### The pressure required for a set change in volume per atom in Si5SnC6 (C2)

Which pressure gives Si5SnC6 (C2) a change in volume per atom of -6.0 %, to within 0.3 %? Calculations with PBEsol in GPAW 26.7.0 are used to find out. Consider only 5, 10, 15 and 20 GPa, since runs at any other setting are not possible here.

The run at 5 GPa returns -2.3 %. At the outermost setting the value is too high. The remaining candidates all lie on one side, and the next is 15 GPa. This run gives -6.2 %. The value is accepted. In total, two runs were made.